Suppose we want a crystal with a band gap of 2.80 eV, give or take 0.08 eV, among 12 films that contain zinc. We calculate the band gap of the candidates one by one with PBEsol, using Quantum ESPRESSO 7.5.

The following table gives, for each candidate, the mean nearest-neighbour distance found in earlier calculations.

```
candidate,crystal structure,film,mean nearest-neighbour distance (Å)
TiZn3(111),Cu3Au type,11.1 Å,2.6763
CaZnAg(001),C2/m,5.3 Å,2.6936
ZnCdO2(11-20),R3m,5.0 Å,1.9437
Zn3CdO4(010),Cm,6.6 Å,1.9340
ZnCu2Hg(110),Pmmm,8.6 Å,2.5723
ZnSnO3(0001),R-3,14.0 Å,1.9934
ZnHgO2(11-20),P3m1,6.7 Å,1.9301
ZnCrFeCo(110),F-43m,6.1 Å,2.3770
Zn3Hg2SeS4(11-20),R3m,7.9 Å,2.3277
ZnCd4Se2S3(100),Imm2,4.1 Å,2.3998
ZnBeO2(110),I-42d,9.0 Å,1.6857
Zn2NCl(100),Pna2_1,9.1 Å,1.9571
```

Among films that contain zinc, earlier results show that the band gap is mostly smaller when the mean nearest-neighbour distance is larger. This guided which candidate we tried.

The first candidate is Zn2NCl(100), and its band gap comes out as 1.85 eV. That is too low. The next candidate should have a smaller mean nearest-neighbour distance, so we choose ZnHgO2(11-20), with 1.9301 Å, and obtain 1.25 eV. Against the rule of thumb, ZnHgO2(11-20) takes us further from the target. The mean nearest-neighbour distance is clearly not the whole story, but the search goes on. Since we are below the target, we look for a smaller mean nearest-neighbour distance. For ZnBeO2(110) it is 1.6857 Å, and the result is 2.75 eV. That matches the target of 2.80 eV, and so this crystal is the one sought. The search took three runs in total.